Finding a crystal with a given mean nearest-neighbour distance among crystals of two elements

Which of 13 crystals of two elements has a mean nearest-neighbour distance of 2.5987 Å, within 0.0500 Å? The mean nearest-neighbour distance is calculated for one candidate at a time, with revPBE in the unnamed plane-wave code. The candidates and their known mean atomic mass are listed here.

| candidate | mean atomic mass (u) |
|---|---|
| InTe (rock salt) | 121 |
| ZrIr3 (Cu3Au type) | 167 |
| CoIr (R-3m) | 126 |
| InSn (Cmme) | 117 |
| HfIr3 (Cu3Au type) | 189 |
| CaSe (rock salt) | 60 |
| RuSi2 (fluorite) | 52 |
| ZnPb3 (P6_3/mmc) | 172 |
| TiSi2 (fluorite) | 35 |
| Ta2O5 (Cmmm) | 63 |
| HfO2 (rutile) | 70 |
| HfO2 (Pbca) | 70 |
| MgTe (NiAs type) | 76 |

Earlier results for crystals of two elements help here. In these, the mean nearest-neighbour distance is mostly larger when the mean atomic mass is higher.

Start with MgTe. The result is 3.0123 Å. That is too high. So a crystal with a lower mean atomic mass is next: TiSi2, with 35 u. It gives 2.5900 Å. The result meets 2.5987 Å. This is the crystal we sought, found after two runs.